### Looking for the biaxial strain in the (001) plane that gives TiNbCN (Cm) the wanted volume per atom

At which biaxial strain in the (001) plane does the volume per atom of TiNbCN (Cm) come to 10.41 Å³, give or take 0.02 Å³? We answer this with PBEsol runs in VASP 6.6.1. The available settings are limited to -1.5, -0.75, 0, +0.75 and +1.5 %, and the answer must be sought among these.

The first run, at +0.75 %, gives 10.30 Å³. +1.5 % is the next setting to try, since the current value is too low and stretching a crystal usually gives it more volume. It comes out at 10.40 Å³. That matches 10.41 Å³ within the tolerance. Search finished.